## Target mean nearest-neighbour distance of Rh5B4 (P6_3/mmc): scan over pressure

The task was to find the pressure at which the mean nearest-neighbour distance of Rh5B4 (P6_3/mmc) reached 2.114 Å, within 0.001 Å. This was answered with calculations using PBEsol in GPAW. Runs could be carried out only at 0, 2, 4 and 6 GPa.

The first run, at 0 GPa, gave 2.122 Å. The next setting followed from physics: pressure usually brings the atoms closer together. As the value was too high, we ran 4 GPa, which gave 2.114 Å. This met the requirement, and no further runs were made.